It is to be determined at which share of P replaced by As the lattice parameter c of CdGeP2 (I-42d) reaches 10.9674 Å, within 0.0200 Å. This is answered by calculations with HSE06 in the unnamed code. No setting other than 0, 25, 50, 75 and 100 % can be used in a run.

A first calculation at 100 % yields 11.3199 Å. The first run was made at the extreme setting of the range, and the value obtained there was too high. Only settings on one side remain, so 50 % is run next. It gives 11.0907 Å.

From a linear estimate based on the last two results, the target is expected near 23 %. The closest setting that can be used is 25 %, where 10.9567 Å is obtained. With this result inside the tolerance, the search is complete after three runs.